We looked for the strain along [001] under uniaxial stress at which IrO2 (rutile) has a density of 11.841 g/cm³, to within 0.007 g/cm³, using PBEsol in the unnamed plane-wave code. The possible settings were -2, -1, 0, +1 and +2 %, and runs were restricted to these.

At 0 %, the first calculation gave 11.809 g/cm³.

Because stretching a crystal usually lowers its density and the last result was too low, the next setting followed directly: −1 %. Its run gave 11.841 g/cm³.

The target was met at −1 % with 11.841 g/cm³.